# Searching crystals that contain hafnium for a given formation energy

Among 11 crystals that contain hafnium I want to find one with a formation energy of -2.9306 eV/atom, within 0.0900 eV/atom. The formation energy is computed with PBE in Quantum ESPRESSO 7.5 for one candidate after another. Each candidate comes with a known mean atomic mass, given in this table.

```
candidate    structure  mean atomic mass (u)
Li2HfF6          P-31m                    34
HfSiO4            Ima2                    45
HfMoO5          Pmn2_1                    51
HfMoS5            I4mm                    62
Zr2HfSiO8        P-4m2                    43
HfTiN2           P-6m2                    64
Hf8C5N            C222                   107
Hf2As2S          P-3m1                   108
ZrHf2Nb2N5         R3m                    70
Hf2AsBrO2         P2_1                    91
Zr2HfNi3Sn3       Imm2                    99
```

Earlier results tell me that, for crystals that contain hafnium, the formation energy mostly follows the mean atomic mass. This guides which candidate I try next. To begin, I calculate Zr2HfNi3Sn3 and obtain a formation energy of -0.6663 eV/atom. Since the value lies above the target, I choose a crystal with a lower mean atomic mass. This is Zr2HfSiO8 (43 u), which gives -2.9350 eV/atom. That meets the target -2.9306 eV/atom within the tolerance, so the search ends with this crystal.